For VC (rock salt), we search for the biaxial strain in the (001) plane that gives a volume per atom of 8.84 Å³ within 0.03 Å³. The calculations use r2SCAN in VASP. The available settings are -2, -1, 0, +1 and +2 %, and no others.

The first run, at -1 %, gives 8.79 Å³.

The value so far is too low. Since stretching a crystal usually gives it more volume, the next run moves to +1 %, which gives 9.06 Å³.

The target lies between the results at -1 % and +1 %, so we try 0 %, which lies between them, and obtain 8.92 Å³.

No available setting meets the target. The neighbours -1 % and 0 % bracket 8.84 Å³, yet both miss it by more than the tolerance. -1 % comes closest, at 8.79 Å³, and linear interpolation places the target near -0.6 %.